Which of 11 crystals of space group Cm that contain sulfur has a density of 5.3 g/cm³, within 0.1 g/cm³? The density is calculated with r2SCAN in VASP, one candidate at a time.

The candidates are listed below together with their known mean atomic masses.

```
candidate    mean atomic mass (u)
AlGaIn2S5O                  50.26
MgZn2CdSeS3                 55.33
Ge2Bi2Te3S2                112.24
Zn3CdHg2S6                  75.17
CaMg2CdS4                   41.17
ZnCd3Se2S2                  78.08
Cd2TeS                      96.12
ZnCd4SeS4                   72.22
Na4Se5S                     51.89
KNa3Ag8S6                   64.63
GaAgHg2SeS3                 94.24
```

Among crystals of space group Cm that contain sulfur, a higher mean atomic mass has mostly gone with a higher density in earlier results, and the search uses this as a guide.

The search starts with ZnCd4SeS4, which gives a density of 4.8 g/cm³. The result is too low. Turning to a higher mean atomic mass, the next candidate is ZnCd3Se2S2 (78.08 u), which gives 5.1 g/cm³. The result lies below the target. The next candidate therefore has a higher mean atomic mass: Cd2TeS, at 96.12 u, which gives 5.3 g/cm³. This matches the target of 5.3 g/cm³, so the search stops with this crystal.